**Which biaxial strain in the (010) plane gives GaCuW2O8 (P2) the wanted density**

Runs with PET-OMat-S+D3(BJ) in UPET determine at which biaxial strain in the (010) plane the density of GaCuW2O8 (P2) equals 7.85 g/cm³, within 0.01 g/cm³. Our setup supports runs at 0, +0.5, +1 and +1.5 % only.

Starting at 0 %, the calculation gives 7.89 g/cm³. The value so far is too high. Since stretching a crystal usually lowers its density, the search moves to +0.5 %, which gives 7.85 g/cm³. The result matches the target of 7.85 g/cm³ within the tolerance, and the search stops after two runs.